### Search over biaxial strain in the (001) plane for a given density of Sc2GeTe2Se2 (I-4m2)

The aim of this series of runs is to find the biaxial strain in the (001) plane at which the density of Sc2GeTe2Se2 (I-4m2) reaches 4.98 g/cm³, within 0.01 g/cm³. Each run is a SevenNet-l3i5 calculation in SevenNet. Because runs are possible only at -1.6, -0.8, 0, +0.8 and +1.6 %, any setting outside this list lies beyond what the data set can address.

The initial run is made at 0 % and gives 5.12 g/cm³.

The value so far was too high, and since stretching a crystal usually lowers its density, the search moved to +1.6 %, which gave 4.98 g/cm³.

This meets the target of 4.98 g/cm³ within the tolerance, and the search stopped after two runs in total.